## Which of the crystals that contain silver has the wanted maximum atomic spin moment

Here we look for a crystal among 12 crystals that contain silver with a maximum atomic spin moment of 3.29 μB, within 0.09 μB, calculating the maximum atomic spin moment with PBEsol in Quantum ESPRESSO 7.5 candidate by candidate.

From earlier calculations, the candidates have the following values of density of states near the Fermi level.

```
candidate   structure  DOS within 0.2 eV of the Fermi level (states/eV per atom)
LiMn2AgO4        Pmm2                                                       0.37
FeAgO2           R-3m                                                       0.85
NiAg          WC type                                                       1.16
Ca2CoAg        P4/mmm                                                       1.04
Co3Ag           P-6m2                                                       0.98
MnCoAg2O4       I-4m2                                                       0.75
Mn3Zn4Ag         Cmmm                                                       0.65
Co3Ag2           R-3m                                                       0.85
Mn2CuAgSb2      P-4m2                                                       0.53
K2MnAgF6        Fm-3m                                                       0.20
CoCuAg2          Ama2                                                       0.74
CaCoAgAs2       I-4m2                                                       0.76
```

The choice here is guided by earlier results for crystals that contain silver, where a higher density of states near the Fermi level has mostly come with a smaller maximum atomic spin moment.

The first crystal calculated is NiAg. Its maximum atomic spin moment is 0.33 μB. That is too low, so the next candidate has a lower density of states near the Fermi level: LiMn2AgO4, with 0.37 states/eV per atom. It gives 3.33 μB. The result falls within the tolerance, so this crystal is the answer and no more candidates need checking.